### A target volume per atom among crystals of three elements

This search covers 10 crystals of three elements. The target is a volume per atom of 10.87 Å³, within 0.40 Å³. PBEsol calculations in the unnamed code are run for one candidate at a time. The table below lists the mean atomic mass of each candidate, which is already known.

```
candidate          mean atomic mass (u)
HoRu2Sn2 (I4/mmm)                120.90
V2CrFe (Heusler)                  52.43
Zn3CoO4 (Pm)                      39.88
TiCoGe (P-62m)                    59.81
Nb5CN4 (I4/m)                     53.26
Si3As3N (P6_3/m)                  46.15
FeTeSe (Pmn2_1)                   87.47
Li3VO4 (Pmn2_1)                   16.97
YPt2Ge2 (P4/nmm)                 124.87
Pb2SeS3 (Fmm2)                    98.26
```

Earlier results indicate a rule for crystals of three elements. Those with a higher mean atomic mass mostly show a larger volume per atom. The search relies on this rule.

We start with V2CrFe. The calculation gives 11.55 Å³.

The target is lower than this result. A candidate with a lower mean atomic mass is therefore chosen. Si3As3N, at 46.15 u, gives 20.13 Å³.

The result for Si3As3N runs against the rule. Clearly mean atomic mass is not the only factor. Since the result is above the target, I picked Li3VO4, with a lower mean atomic mass of 16.97 u. Its result is 10.48 Å³.

This is the crystal that was looked for. No further candidates need to be checked.